The density of TaNb3Ni8 (P3m1) is to be brought to 10.041 g/cm³, within 0.009 g/cm³, by choosing the biaxial strain in the (10-10) plane. Calculations use r2SCAN in VASP. Only the settings -0.5, 0, +0.5 and +1 % are available for calculation.

Starting at 0 %, the result is 10.157 g/cm³. The search has so far given a value that is too high. We used the fact that stretching a crystal usually lowers its density to choose the next setting. That setting is +0.5 %. The result is 10.099 g/cm³. A linear estimate from the last two runs places the target near +1.00 %. The run at +1 %, the nearest available setting, gives 10.042 g/cm³. This result matches the target of 10.041 g/cm³ within the tolerance. The search ends here, after three runs.